Searching crystals of space group P312 for a given band gap

The aim is to find, among 8 crystals of space group P312, one with a band gap of 0.36 eV (tolerance 0.06 eV). Each candidate is calculated in turn with PBE in GPAW. The table lists the candidates and their mean atomic mass, which is known in advance.

| candidate | mean atomic mass (u) |
|---|---|
| BaMoGeO6 | 45 |
| MoGePbO6 | 52 |
| Mn3Zn2CdTe6 | 98 |
| NbGeAsO6 | 37 |
| HgSbAsO6 | 55 |
| LaTiBiO6 | 55 |
| PbSbPO6 | 51 |
| SrMoSnO6 | 44 |

Among crystals of space group P312, a higher mean atomic mass has mostly gone with a smaller band gap in earlier results, so the search uses that.

The first run, for BaMoGeO6, gives 1.65 eV. Above target, so the next candidate has a higher mean atomic mass: HgSbAsO6 at 55 u. It gives 0.37 eV. This crystal meets the target within the tolerance. Total: two runs.